### Selecting from lead-doped crystals by change in volume per atom

To find a change in volume per atom of 2.823 %, within 0.080 %, among 9 lead-doped crystals, we calculate the change in volume per atom of single candidates in turn, with SevenNet-0+D3(BJ) in SevenNet. The distance to the site's neighbours of each candidate is known from earlier calculations and is listed below.

| candidate | crystal structure | defect | mean distance to neighbours (Å) |
|---|---|---|---|
| ScAlGaN3 | P3m1 | Pb-doped, cell of 24 atoms | 2.32 |
| Y2O3 | Ia-3 | Pb-doped, cell of 40 atoms | 2.42 |
| Bi3SbTe3Se3 | Cm | Pb-doped, cell of 30 atoms | 3.13 |
| CdP2 | Pna2_1 | Pb-doped, cell of 24 atoms | 2.67 |
| GaInS2 | R3m | Pb-doped, cell of 28 atoms | 2.69 |
| Bi2BrClO2 | Imma | Pb-doped, cell of 24 atoms | 2.51 |
| Al3Ga2InN6 | P3m1 | Pb-doped, cell of 36 atoms | 2.23 |
| Sc2InN3 | P-3m1 | Pb-doped, cell of 36 atoms | 2.44 |
| GeS2 | P4_2/nmc | Pb-doped, cell of 54 atoms | 2.54 |

For lead-doped crystals, earlier results suggest that distance to the site's neighbours and change in volume per atom mostly move in opposite directions. A candidate with a larger distance to the site's neighbours is therefore likely to have a smaller change in volume per atom, and we choose accordingly.

Starting with Pb-doped Y2O3, we obtain 1.043 %. We fall short of the target, so the next candidate is Pb-doped Al3Ga2InN6, with a smaller distance to the site's neighbours of 2.23 Å. Its result is 3.249 %. A straight line through the last two results puts the target at a distance to the site's neighbours of about 2.27 Å. Among the crystals left, Pb-doped ScAlGaN3 comes nearest, with 2.32 Å, and it gives 2.800 %. The search is finished, since this crystal comes close enough to 2.823 %. It took three runs.